For Ni2CuSn (R3m), which biaxial strain in the (0001) plane brings the density of states near the Fermi level to 0.527 states/eV per atom, give or take 0.004 states/eV per atom? We find out by running PBEsol in VASP. Only the settings -2, -1, 0, +1 and +2 % can actually be computed here.

Starting at 0 %, we obtain 0.488 states/eV per atom. That is too low, and one run cannot tell us which way to go, so we try −2 % next. It gives 0.437 states/eV per atom. The last step went the wrong way, and a run at +1 %, on the other side, gives 0.508 states/eV per atom. From a linear estimate, the target should lie near +1.8 %. The closest setting available is +2 %, giving 0.525 states/eV per atom. This is within the tolerance, and no further runs are needed.

Here are all of these runs together, in the order in which we did them.

| strain (%) | DOS within 0.2 eV of the Fermi level (states/eV per atom) |
|---|---|
| 0 | 0.488 |
| −2 | 0.437 |
| 1 | 0.508 |
| 2 | 0.525 |